We ask which of 13 crystals that contain vanadium has an elastic constant C44 of 168.43 GPa, within 9.00 GPa. The elastic constant C44 is calculated with PBEsol in the unnamed code, one candidate at a time. Earlier calculations provide the formation energy for all of the candidates, summarised in the table that follows.

| candidate | structure | formation energy (eV/atom) |
|---|---|---|
| VWPC | R3m | -0.3883 |
| HfNbV2N4 | P-6m2 | -1.3088 |
| VMoN2 | P312 | -0.9309 |
| TaVRuW | F-43m | -0.1337 |
| HfVMn2 | Heusler | -0.1480 |
| VW3N4 | P-6m2 | -0.5869 |
| NbVN2 | P-6 | -1.2907 |
| TiVSi2 | P4/mmm | -0.2437 |
| TaVC2 | P-3m1 | -0.2507 |
| TiVC | R3m | -0.5808 |
| V4Pd5 | I4/mmm | -0.2041 |
| Ta2V2Si4As3P | I4mm | -0.5625 |
| NbVO4 | I4_1md | -2.5671 |

Earlier results for crystals that contain vanadium show that those with a higher formation energy mostly have a lower elastic constant C44. This trend guides the choice among the candidates.

A first calculation on Ta2V2Si4As3P yields 86.84 GPa. Being below the target, this result leads us to NbVN2, which has a lower formation energy of -1.2907 eV/atom. The calculation returns 243.82 GPa. Fitting a straight line to the last two results places the target at a formation energy of about -0.9410 eV/atom. Among those left, VMoN2 with -0.9309 eV/atom comes closest, and the calculation returns 284.92 GPa. Contrary to the expected tendency, VMoN2 lies further from the target. The formation energy alone does not decide the outcome, and we continue. As the value is too high, the next candidate should have a higher formation energy. For TiVC, with -0.5808 eV/atom, the calculation gives 20.12 GPa. The last two results, joined by a straight line, point to a formation energy of about -0.7769 eV/atom. We take VW3N4, whose formation energy of -0.5869 eV/atom is closest, and obtain 163.92 GPa. This crystal is therefore the one being looked for, and the search stops.